The volume per atom of GeSnTe2 (C2/m) should come to 30.44 Å³, within 0.05 Å³. I searched for the biaxial strain in the (100) plane that does this, using PBE in the unnamed plane-wave code. The calculations can only be done at -1.5, -0.75, 0, +0.75 and +1.5 %, so those are the values to pick from.

I started at 0 %. That gave 30.17 Å³.

The value so far is too low. We know that stretching a crystal usually gives it more volume. So I tried +0.75 % next. It gives 30.43 Å³. This lies within the tolerance of the target. The search took two runs.